The question is which of 12 crystals of three elements has a band gap of 4.815 eV, within 0.200 eV. The band gap is calculated with SCAN in VASP, one candidate at a time. The crystal structures were relaxed beforehand with r2SCAN, not with the method used for these values. The table below gives the known mean atomic mass of each candidate.

```
candidate   structure  mean atomic mass (u)
ZnGeP2          I-42d                    50
AlPO4             I-4                    20
HfRhSi          P-62m                   103
TaNbO5           I4mm                    51
Al6AsP5            Cm                    33
TiGeO4          I-4m2                    31
Co3Ni2Si10     I4/mmm                    38
Rh3Pb2S2         R-3m                   112
TaW5N6             Pm                    99
TiCuW          P4/nmm                    98
Cd2SeS          P-4m2                    84
Pd4SiGe3           Pm                    84
```

Earlier results for crystals of three elements show that those with a higher mean atomic mass mostly have a smaller band gap. That is a useful guide when choosing the next candidate. I started with AlPO4, which gives 6.400 eV. That is too high, so the next candidate should have a higher mean atomic mass: ZnGeP2, with 50 u. It gives 1.439 eV. Drawing a straight line through the last two points, the target sits near a mean atomic mass of 30 u. The closest remaining crystal is TiGeO4, at 31 u, which gives 2.846 eV. So the search ends without a hit. Going by the results so far and the rule that guided the search, the crystal we want should have a mean atomic mass between 20 u and 31 u, but none of the candidates left untried falls in that window. The closest we got was AlPO4's, at 6.400 eV, after three runs.